# Finding the strain along [1-100] under uniaxial stress that gives TiNiO3 (R-3) a chosen volume per atom

For TiNiO3 (R-3), we look for the strain along [1-100] under uniaxial stress that gives a volume per atom of 10.45 Å³, to within 0.01 Å³. Each run is a rigid-ion Morse calculation in LAMMPS 22 Jul 2025. Only the settings -2.4, -1.2, 0, +1.2 and +2.4 % are open to calculation, and no values in between can be tried.

Our first calculation is made at 0 %. It gives 10.39 Å³.

So far the value is too low. Physics gives a clear hint here: stretching a crystal usually gives it more volume. Following that hint, we move to +1.2 % and obtain 10.45 Å³. This meets the tolerance, and no further runs are needed.